## On the biaxial strain in the (100) plane required for a given band gap of LuScTa2O8 (P2)

This section seeks the biaxial strain in the (100) plane that brings the band gap of LuScTa2O8 (P2) to 5.47 eV within 0.01 eV, using a series of r2SCANh calculations in VASP. Prior to these calculations, all structures were relaxed with r2SCAN. The set of settings at which calculations were possible is limited to -0.75, 0, +0.75 and +1.5 %.

A first run is made at 0 %, giving 5.53 eV. The value lies above the target. To establish the direction in which to proceed, a second run is made at -0.75 %, with the result 5.56 eV. On a linear estimate from the last two points, the target should be reached at roughly +1.50 %. At +1.5 %, the nearest setting available, the calculation gives 5.47 eV. The result is therefore within the tolerance, and the search concludes.